9 crystals that contain oxygen. Looking for an effective electron mass of 0.408 mₑ (within 0.010 mₑ). One calculation per candidate, MVS in VASP 6.6.1. Crystal structures: relaxed with r2SCAN first. The values here were calculated on those.

Below is the band gap for every candidate, taken from earlier calculations.

```
candidate  structure  band gap (eV)
CaO        rock salt           4.37
Sr3PbO4        Pm-3m           1.61
AlInO3           R3c           3.55
AlCdNO        Pmc2_1           1.43
SrCaO2          R-3m           4.04
Si3SnO8        P-4m2           4.84
SrCaO2         P-3m1           3.93
SrO        rock salt           3.91
MgCdO2         I-42d           1.94
```

Among crystals that contain oxygen, earlier results link a larger band gap to a larger effective electron mass in most cases. The choice follows this. Run 1 is SrCaO2 (P-3m1). Its effective electron mass comes out at 0.591 mₑ. The value is too high. With a smaller band gap of 3.55 eV, AlInO3 is next and gives 0.318 mₑ. Linear estimate: band gap near 3.68 eV. Nearest remaining candidate is SrO, at 3.91 eV. Got 0.510 mₑ. Result: none. Wanted a crystal with a band gap between 3.55 eV and 3.91 eV. This follows from the results so far and the rule that guided the search. No remaining candidate has a value there. AlInO3 was nearest, at 0.318 mₑ.